Identifying which of the crystals of space group P31m that contain phosphorus meets a set formation energy

Among 12 crystals of space group P31m that contain phosphorus, a crystal with a formation energy of -0.27 eV/atom, within 0.03 eV/atom, was sought. Candidates were calculated one after another using PBEsol in the unnamed plane-wave code. Earlier calculations had already given volume per atom for every candidate. These values are listed below.

| candidate | volume per atom (Å³) |
|---|---|
| Al6Sb3AsP2 | 24.953 |
| In6Sb2AsP3 | 28.730 |
| B6SbP5 | 12.420 |
| Eu3Zn6AsP5 | 19.125 |
| Al3In3Sb2As3P | 26.909 |
| GaB5P6 | 12.737 |
| B6PN5 | 6.776 |
| Al6PN5 | 11.722 |
| In6SbAs2P3 | 27.713 |
| In6SbAs3P2 | 28.149 |
| Ga6P5N | 18.345 |
| Al3Ga2InP6 | 21.067 |

The choice was guided by earlier results for crystals of space group P31m that contain phosphorus: in most of them, a larger volume per atom came with a higher formation energy.

The first candidate was In6Sb2AsP3, with a formation energy of -0.12 eV/atom.

Since the last result exceeded the target, Al6Sb3AsP2 was tried next, as its volume per atom of 24.953 Å³ was smaller. It gave -0.26 eV/atom.

This crystal met the tolerance, and the search ended with it. In total, two runs were made.